The runs below seek the pressure at which Rb2S (antifluorite) has a volume per atom of 36.4 Å³, within 0.4 Å³. All of them were carried out with PET-MAD-S 1.6 in UPET. Calculations in this data set can be run only at 0, 1.5, 3 and 6 GPa, and no intermediate settings are available.

The first run, at 0 GPa, gives 38.9 Å³.

The value so far was too high, and since pressure lowers the volume per atom, the search moved to 3 GPa, which gave 34.2 Å³.

From a straight line through the previous two points, the target should lie at about 1.6 GPa. The run at 1.5 GPa, the closest setting available, returns 36.2 Å³.

The result falls within the tolerance around the target 36.4 Å³, which ended the search after three runs.